# Finding the pressure that gives HfNiSi (half-Heusler) a target lattice parameter a

The target is a lattice parameter a of 5.753 Å for HfNiSi (half-Heusler), within 0.008 Å. We calculate with PBE in Quantum ESPRESSO 7.5 to locate the pressure that gives it. Runs are available at 0, 4, 8 and 16 GPa and at no other setting.

We start at 0 GPa and obtain 5.804 Å. With the value too high, the study turns to the side that the physics favours, because pressure usually shortens the lattice parameters. It runs 4 GPa and obtains 5.754 Å. The result lies within the tolerance, which ends the search after two runs.